**Pressure required for a target density in Ga3InSb4 (Amm2)**

Calculations with PET-OMat-S, carried out in UPET, were used to determine the pressure at which the density of Ga3InSb4 (Amm2) equals 5.44 g/cm³ within 0.02 g/cm³. Calculations are available only at the following settings: 0, 1, 2 and 4 GPa.

At 2 GPa, the initial calculation yields 5.56 g/cm³.

As pressure raises the density, and the value obtained so far was too high, the search continued with 1 GPa. The result was 5.44 g/cm³. The search therefore ends, having required two runs in total.